## Finding the pressure that gives Ga3B2SbAs3N3 (P31m) a chosen mean nearest-neighbour distance

At which pressure does Ga3B2SbAs3N3 (P31m) reach a mean nearest-neighbour distance of 1.9106 Å, within 0.0008 Å? We determine this by r2SCAN calculations with VASP. No settings other than 0, 1.5, 3 and 4.5 GPa can be used for a run.

The first run, at 4.5 GPa, gives 1.8951 Å. Known from physics: pressure usually brings the atoms closer together. With the current value too low, the search moves to 1.5 GPa and obtains 1.9053 Å.

The last two runs, joined by a straight line, point to roughly −0.1 GPa. At 0 GPa, the nearest setting available, the result is 1.9108 Å. This lies within the tolerance around the target of 1.9106 Å, so the search ends after three runs.